Using PBEsol in the unnamed plane-wave code, we calculate the Debye temperature of 12 crystals of space group P31m one by one until a value of 245.69 K, within 10.00 K, is found.

Values of the mean nearest-neighbour distance are already available for all candidates from earlier calculations and are summarized in the following table.

```
candidate    mean nearest-neighbour distance (Å)
Al2GaIn3N6                                1.9601
Mg2Zn3CdO6                                1.9800
Ta5NbC3                                   2.1748
Ga6P5N                                    2.1842
Si3GePb2C6                                1.9538
Cd6SeS5                                   2.5298
GaIn5As6                                  2.5579
Ga6AsN5                                   1.9912
LiAl3Ag2Te6                               2.7340
In6As5N                                   2.4321
AlGa3In2N6                                1.9502
B6PN5                                     1.6115
```

The choice of the next candidate follows a tendency seen in earlier results for crystals of space group P31m, where a larger mean nearest-neighbour distance mostly goes with a lower Debye temperature. For Al2GaIn3N6, the first candidate, the Debye temperature comes out as 501.80 K. Because this is too high, the search moves to Ga6P5N, a crystal with a larger mean nearest-neighbour distance of 2.1842 Å. Its result is 448.76 K. This is too high, so a crystal with a larger mean nearest-neighbour distance comes next: In6As5N, whose mean nearest-neighbour distance is 2.4321 Å. It gives 244.45 K. This crystal matches the target of 245.69 K within the tolerance and is the one that was looked for.